### Fermi velocity of Sn (I4_1/amd) as a function of strain along [001] under uniaxial stress

The question is which strain along [001] under uniaxial stress brings the Fermi velocity of Sn (I4_1/amd) to 13.26 ×10⁵ m/s, within 0.03 ×10⁵ m/s. It is answered with SG4 in VASP 6.6.1. The data set covers -1.2, 0, +1.2 and +2.4 % and no other settings.

Run 1 is at 0 %. The result is 13.06 ×10⁵ m/s.

This is too low. One run does not show which way to go, so a second run is made at +2.4 %. It gives 12.69 ×10⁵ m/s.

By a straight line through the last two points, the target lies at about -1.3 %. Nearest setting: -1.2 %. Result: 13.25 ×10⁵ m/s.

The result is within the tolerance, so no further run is needed.